For Mg2Sn (Fm-3m), the pressure is sought that brings the shortest interatomic distance to 2.982 Å, within 0.020 Å, using PBEsol calculations in the unnamed code. The accessible settings are limited to -2, 0, 1.8, 30 and 45 GPa.

The search starts at 30 GPa, which gives 2.608 Å. So far the result is too low. Because pressure usually brings the atoms closer together, the search moves to 0 GPa. The result there is 2.921 Å. The linear estimate from the last two runs is about -5.8 GPa. The closest setting available is -2 GPa, which gives 2.971 Å. That result meets the target of 2.982 Å within the tolerance. The search stops after three runs.